Here the task is to find which biaxial strain in its plane gives Bi2TeSe2 (single layer) a band gap of 1.17 eV, within 0.01 eV, and PBE calculations in FLEUR do the work. Keep in mind, though, that runs are possible at -2, -1, 0, +1 and +2 % and nowhere in between.

The first run is at 0 %, and it comes out at 1.10 eV. The value falls short, and with only one point we don't know which way to go. A second run at -2 % gives 1.24 eV. A straight line through the last two runs reaches the target at about -1.0 %. The nearest setting we can use is -1 %, and it gives 1.17 eV. This lands close enough to 1.17 eV, so we are done after three runs.